Among 9 crystals of space group I-4m2, we look for one with a maximum zone-centre phonon frequency without LO shift of 252.33 cm⁻¹, to within 20.00 cm⁻¹. Each candidate is calculated in turn with PET-MAD-S 1.6, using UPET.

The table below gives the volume per atom of the candidates, as found in earlier calculations.

| candidate | volume per atom (Å³) |
|---|---|
| ScSnSbS4 | 23.4 |
| Hf2TiNbN4 | 11.0 |
| Hf3W2C5 | 14.5 |
| GaSb2As2P | 28.2 |
| Zn3Hg2SeS4 | 22.6 |
| Hg3Pb2S5 | 29.5 |
| InSi2PO8 | 9.6 |
| Ga2BSb2As | 19.5 |
| Al3Ga2As4P | 22.4 |

In earlier results for crystals of space group I-4m2, the volume per atom and the maximum zone-centre phonon frequency without LO shift mostly move in opposite directions: a larger volume per atom tends to come with a lower maximum zone-centre phonon frequency without LO shift. This informs which candidate we take.

Our first choice is Ga2BSb2As. The result is 386.20 cm⁻¹.

Since the value is too high, we pick a candidate with a larger volume per atom. That is Zn3Hg2SeS4, at 22.6 Å³, which yields 305.86 cm⁻¹.

If we draw a straight line through the last two results, the target falls at a volume per atom of roughly 24.7 Å³. The closest candidate left is ScSnSbS4, at 23.4 Å³, which yields 261.27 cm⁻¹.

This is the crystal we were looking for, and the search ends here.